**Crystals of three elements: a search by longitudinal speed of sound**

Among 11 crystals of three elements, which one has a longitudinal speed of sound of 4.00 km/s, within 0.10 km/s? I find out with PET-OMat-S calculations in UPET, one crystal at a time.

The table below lists the volume per atom of each candidate, taken from earlier calculations.

| candidate | structure | volume per atom (Å³) |
|---|---|---|
| Al2NiRu | P4/mmm | 12.86 |
| Sc2Sn2Se5 | Cm | 26.73 |
| K2PdAs2 | Cmcm | 29.28 |
| ZrCoP | half-Heusler | 15.36 |
| K2ReI6 | Fm-3m | 42.39 |
| Ti3VSi8 | Amm2 | 14.05 |
| BaGa4Ag3 | P4/mmm | 22.85 |
| Sr3Ru2S7 | C2/m | 21.93 |
| BaTaO3 | cubic perovskite | 14.06 |
| Si3Ge2Sn | P3m1 | 23.82 |
| NiPd3Si8 | Pm-3m | 15.58 |

Among crystals of three elements, earlier results show that a larger volume per atom mostly comes with a lower longitudinal speed of sound. So I use the volume per atom to decide which candidate to try.

My first calculation is for Si3Ge2Sn, which gives 5.45 km/s. Too high. The next candidate should have a larger volume per atom, so I pick K2PdAs2 (29.28 Å³), which gives 2.94 km/s. A straight line through the last two results puts the target at a volume per atom of about 26.97 Å³. Of the candidates left, Sc2Sn2Se5 comes nearest (26.73 Å³), and it gives 3.74 km/s. At this point I have to report that the search found nothing. From the rule I followed and the results collected, the volume per atom of the wanted crystal should lie between 23.82 Å³ and 26.73 Å³. No candidate still on my list has a volume per atom in that range. For comparison, the closest result was Sc2Sn2Se5's, 3.74 km/s.